This search asks which biaxial strain in the (001) plane gives Sr2RuO4 (I4/mmm) a net spin moment per atom of 0.027 μB, within 0.004 μB. The calculations are done with PBE in VASP. Runs can be done at -1.6, -0.8, 0, +0.8 and +1.6 %, but not at any setting in between or beyond.

Our starting point is 0 %, which gives 0.055 μB.

Since the result is too high and the direction is not yet known, we make a second run at -1.6 %. The result is 0.029 μB. This lies within the tolerance, and we stop here after two runs.